### Minimum direct gap of SiPbF6 (R-3) as a function of biaxial strain in the (10-10) plane

At which biaxial strain in the (10-10) plane does the minimum direct gap of SiPbF6 (R-3) reach 7.34 eV, within 0.01 eV? Calculations with HSE06@PBE in GPAW answer this. Before these calculations, all structures had been relaxed with LDA. Runs are available only at -1, -0.5, 0, +0.5 and +1 %.

At 0 %, the first result is 7.38 eV.

Since the value is too high and its trend unknown, the next run goes to -1 % and gives 7.34 eV. The value is close enough to the target, so no further run is needed. The search took two runs.